For Cu (hcp), the question is which strain along [0001] under uniaxial stress brings the volume per atom to 10.81 Å³, within 0.01 Å³. Runs with LDA in SIESTA 5.4.2 settle it. Calculations are available only at the following settings: -1.6, -0.8, 0, +0.8 and +1.6 %.

Starting at 0 %, we find 10.89 Å³. The value so far is too high. Since stretching a crystal usually gives it more volume, the next setting lies on the side that corrects this, and it is −0.8 %. It gives 10.85 Å³. A linear estimate from the last two runs places the target near −1.60 %. We take the nearest available setting, −1.6 %, and obtain 10.80 Å³. The target of 10.81 Å³ is thus met within the tolerance, and the search ends.

For reference, the runs are gathered below in the sequence in which they were performed.

```
strain (%)  volume per atom (Å³)
0                          10.89
−0.8                       10.85
−1.6                       10.80
```